## Searching crystals of space group P3m1 for a given maximum zone-centre phonon frequency without LO shift

The candidates are 12 crystals of space group P3m1. The goal is a maximum zone-centre phonon frequency without LO shift of 254.04 cm⁻¹, within 30.00 cm⁻¹. Each candidate is calculated separately with MACE-MPA-0 in MACE. The table below gives the known volume per atom of each candidate. The values are taken from earlier calculations.

| candidate | volume per atom (Å³) |
|---|---|
| TaNbMoC3 | 11.069 |
| Hf2Si6GeC7 | 12.883 |
| AgSbTeSe | 27.114 |
| Li3Ag3AsN | 15.501 |
| Ti3Al2W3C4 | 12.315 |
| GaIn5As5N | 26.668 |
| InCuAu | 18.076 |
| Ni2Au4Pd3Sb3 | 20.291 |
| MgCdSn8Se10 | 32.822 |
| YScInN3 | 13.106 |
| ScAl3In2N6 | 13.018 |
| In3NiAg2Au9 | 20.601 |

For crystals of space group P3m1, earlier results show a trend. Where the volume per atom is larger, the maximum zone-centre phonon frequency without LO shift is mostly lower. The choice of candidates follows this trend.

ScAl3In2N6 is calculated first. It gives 782.28 cm⁻¹. The value exceeds the target. A crystal with a larger volume per atom is chosen next: GaIn5As5N, at 26.668 Å³. It gives 514.82 cm⁻¹. This result is too high. The next candidate therefore has a larger volume per atom. It is MgCdSn8Se10, with a volume per atom of 32.822 Å³. Its result is 239.96 cm⁻¹. This is the crystal the search was looking for. It was found after three runs.